### Screening crystals that contain carbon for a target formation energy

Goal: find which of 12 crystals that contain carbon has a formation energy of 0.51 eV/atom, within 0.08 eV/atom. We calculate the formation energy one candidate at a time with PET-OMat-S in UPET. The mean nearest-neighbour distances of the candidates come from earlier calculations and are listed below.

| candidate | structure | mean nearest-neighbour distance (Å) |
|---|---|---|
| Si5C3 | P3m1 | 1.89 |
| ZrHf4CN4 | R3m | 2.27 |
| SiC | Pm | 1.80 |
| TaAlSiC | R3m | 2.26 |
| TiNb3C2N2 | R3m | 2.19 |
| Hf2TiCN2 | Imm2 | 2.22 |
| Si5GeC2 | Cmm2 | 2.08 |
| Zr5CN4 | I4/m | 2.30 |
| LuB2C2 | P4/mbm | 1.74 |
| TaNbV2C4 | C2/m | 2.15 |
| HfTa4NbC4 | C2/m | 2.20 |
| Ta4NbWCN5 | Pm | 2.08 |

The choice follows a trend from earlier results: in crystals that contain carbon, the mean nearest-neighbour distance and formation energy mostly move in opposite directions, so a larger mean nearest-neighbour distance points to a lower formation energy.

TaNbV2C4 goes first, with a formation energy of -0.49 eV/atom.

That is too low, so we move to a crystal with a smaller mean nearest-neighbour distance: Si5C3, at 1.89 Å. It gives 0.56 eV/atom.

This is the crystal we want, and the search ends.